### Identification of a crystal with a given mean nearest-neighbour distance among crystals that contain sulfur

This entry searches 10 crystals that contain sulfur for a mean nearest-neighbour distance of 2.39 Å, allowing a deviation of 0.01 Å. Each candidate is calculated separately with PBE in Quantum ESPRESSO 7.5.

Each candidate is listed below with its mean atomic mass, a quantity already known:

```
candidate      structure  mean atomic mass (u)
TiCrS3               R3c                    39
Zn5Te2Se2S           R3m                    77
MgCd5Se3S3          P3m1                    77
Mg5Hg3Se4S4          R3m                    73
Sn4Te2SeS           Pmm2                   105
BeS          zinc blende                    21
MgCd3Se2S2          P3m1                    73
BiSbS3              Immm                    85
Hg2SeS                Cm                   128
LiAuS2                P1                    67
```

The choice follows a trend seen in earlier results for crystals that contain sulfur, in which a higher mean atomic mass mostly goes with a larger mean nearest-neighbour distance. BeS is calculated first and gives 2.11 Å. As the result falls short of the target, the next candidate should have a higher mean atomic mass. Mg5Hg3Se4S4, with 73 u, gives 2.55 Å. This is too high, so a crystal with a lower mean atomic mass is taken next: TiCrS3, whose mean atomic mass is 39 u. It gives 2.39 Å. The search thus ends with this crystal, whose value matches the target of 2.39 Å within the tolerance.